The target is a density of 3.876 g/cm³ for NaI (rock salt), within 0.010 g/cm³. The setting to vary is the pressure. Each run uses r2SCAN in GPAW. The search is limited to the settings 0, 0.5, 1 and 1.5 GPa.

We start at 0 GPa. The result is 3.681 g/cm³. The value so far is too low. We know that pressure raises the density. The next setting is therefore 0.5 GPa. It gives 3.784 g/cm³.

The linear estimate from the last two runs is about 0.95 GPa. We run the nearest setting, 1 GPa. The result is 3.877 g/cm³. This is within the tolerance. The search ends.